For 17 crystals of space group Imm2 that contain oxygen, the question is which one has a maximum zone-centre phonon frequency without LO shift of 637.7 cm⁻¹, give or take 20.0 cm⁻¹. The maximum zone-centre phonon frequency without LO shift of each candidate is calculated in turn with MACE-MPA-0 in MACE.

The table below lists the mean nearest-neighbour distance of each candidate, taken from earlier calculations.

```
candidate,mean nearest-neighbour distance (Å)
Zn4CdO5,2.024
KLaRu2O6,2.097
ZrTiPb2O6,2.045
Zn3SeO2,2.089
LaYAl2O6,2.001
RbLaPdO3,2.202
Cd2SiH2O5,1.516
Zr2Si3O10,1.706
NbRhIr2O8,1.999
BaSn2PbO6,2.198
ZnCdSn2O4,2.104
Mg2Zn2CdO5,2.021
HfTi2MoO8,1.977
Mg2Cd2SiGeO8,1.868
SrZrAl2O6,1.975
K2La2Sb2O,2.799
ZrSi2GeO8,1.818
```

Guided by earlier results for crystals of space group Imm2 that contain oxygen, the search assumes that a larger mean nearest-neighbour distance mostly means a lower maximum zone-centre phonon frequency without LO shift.

The search begins with Zr2Si3O10, which gives 1024.7 cm⁻¹. With the result too high, Mg2Cd2SiGeO8 follows, having a larger mean nearest-neighbour distance of 1.868 Å. It gives 763.1 cm⁻¹. The last two results, joined by a straight line, point to a mean nearest-neighbour distance near 1.946 Å. Next is SrZrAl2O6, whose mean nearest-neighbour distance of 1.975 Å is the closest remaining. The result is 746.6 cm⁻¹. By a linear estimate from the last two results, the target corresponds to a mean nearest-neighbour distance of about 2.681 Å. Among those left, K2La2Sb2O is nearest with 2.799 Å. It gives 335.5 cm⁻¹. Drawing a straight line through the last two points, the target lies near a mean nearest-neighbour distance of 2.193 Å. The closest candidate left is BaSn2PbO6, at 2.198 Å, with a result of 642.0 cm⁻¹. Here the search is complete. This is the crystal that matches 637.7 cm⁻¹.